The task is to find the strain along [11-20] under uniaxial stress at which SiS2 (CdI2 type) has a uniaxial stress of -1.784 GPa, within 0.200 GPa. The runs use PET-OMat-S+D3(BJ) in UPET. Only the following settings are available: -1, -0.5, +0.5 and +1 %.

First run: +1 %, giving 1.653 GPa. Because more stretching needs more tensile stress and the current value is too high, the next setting to try is +0.5 %. This yields 0.811 GPa. By a linear estimate the target lies near -1.04 %. The nearest setting available is -1 %. Result: -1.839 GPa. This lies within the tolerance. The search ends.